### ZrNbSiGe (Pmm2): finding the pressure that gives a chosen density

The aim here is to find the pressure that gives ZrNbSiGe (Pmm2) a density of 7.035 g/cm³, within 0.020 g/cm³. I ran the calculations with MACE-MPA-0 in MACE. Runs can be done at 0, 3, 6 and 12 GPa and at no other setting.

At 0 GPa, the first run gave 6.784 g/cm³.

The current value is too low. Pressure raises the density, so I chose 3 GPa as the next setting. It gave 6.920 g/cm³.

Following a straight line through the last two runs leads to about 5.5 GPa. The nearest available setting, 6 GPa, gave 7.043 g/cm³.

Since this lies within the tolerance, no further runs were needed. The search took three runs in total.